At which biaxial strain in the (001) plane does the mean nearest-neighbour distance of WMo2N3 (C2/m) reach 2.1728 Å, within 0.0007 Å? Runs with PET-MAD-S 1.6 in UPET 0.3.1 answer this. Runs are restricted to 0, +1, +2 and +3 %, and the search is confined to these settings.

The first run, at 0 %, gives 2.1679 Å. It is known that stretching a crystal usually moves its atoms apart. Because the current value is too low, the next run used +2 % and obtained 2.1773 Å. The last two runs, joined by a straight line, point to about +1.0 %. At +1 %, the nearest available setting, the result is 2.1727 Å. This is within the tolerance. The search is complete after three runs.

All runs are collected in the following table in the order they were carried out.

| strain (%) | mean nearest-neighbour distance (Å) |
|---|---|
| 0 | 2.1679 |
| 2 | 2.1773 |
| 1 | 2.1727 |